Finding the pressure at which MgGa2O4 (spinel) reaches a chosen band gap

The question here is at which pressure the band gap of MgGa2O4 (spinel) reaches 3.48 eV, within 0.01 eV. Calculations with PBE in FLEUR answer it. The structures were not relaxed with the same method. That step had been done with PBEsol beforehand. One thing to be aware of is that the setting cannot be varied freely. Runs are possible at 0, 1.5, 3 and 6 GPa and at no other values.

A first run at 3 GPa gives 3.51 eV. The value is too high, but a single run cannot show which way the setting should change. A second run at 1.5 GPa gives 3.44 eV. Neither 1.5 GPa nor 3 GPa gives a value within the tolerance, although the target of 3.48 eV lies between their results and they are adjacent settings. The closest is 3 GPa, with 3.51 eV. A linear estimate places the target at about 2.4 GPa.